**On the pressure required for a prescribed change in volume per atom of AlB3N4 (Pmm2)**

This study seeks the pressure that brings the change in volume per atom of AlB3N4 (Pmm2) to −7.4 %, within 0.3 %, by means of CHGNet 0.3.0+D3(BJ) calculations with the chgnet package. Calculations could be carried out only at 1, 2, 3 and 4 GPa.

We begin at 2 GPa, which gives −5.5 %.

This value is too high, and since a single run does not indicate the direction of change, a second run is made at 3 GPa. It gives −7.4 %. The value thus meets the target of −7.4 % within the stated tolerance, and the search ends here after two runs.